The runs below search for the biaxial strain in the (001) plane that gives InP (zinc blende) a basal-plane lattice thermal conductivity at 300 K of 68.4 W/(m K), allowing 0.4 W/(m K) either way. They were done with PET-OMat-S+D3(BJ) in UPET 0.3.1. The settings covered by the runs are -1.5, -0.75, +0.75 and +1.5 %. No other settings can be checked with this data.

At -1.5 %, the first calculation gives 61.3 W/(m K). The search started at one end of the available settings. That first value is too low, so the remaining candidates all lie on one side, and -0.75 % comes next. Its result is 63.1 W/(m K). A straight line through the last two runs reaches the target at about +1.46 %. The nearest available setting is +1.5 %, which gives 68.4 W/(m K). That lies close enough to the target of 68.4 W/(m K), so no further runs are needed.

The following table gives each of these runs in turn, in the same order as they were carried out.

```
strain (%)  basal-plane lattice thermal conductivity at 300 K (W/(m K))
-1.5                                                               61.3
-0.75                                                              63.1
1.5                                                                68.4
```